Sb2Te3 (Pnma): finding the strain along [001] under uniaxial stress that gives the wanted minimum direct gap

At what strain along [001] under uniaxial stress does the minimum direct gap of Sb2Te3 (Pnma) reach 0.456 eV, within 0.008 eV? We answer this with PBE+D3(BJ) calculations in GPAW. Pick from -2.4, -1.2, 0, +1.2 and +2.4 %. Those are the only settings we can run.

First run: at +1.2 %, we get 0.421 eV.

This is below the target. One point alone shows no direction, so we add a run at +2.4 %. It gives 0.461 eV.

The search ends here, after two runs, since this result meets the target within the tolerance.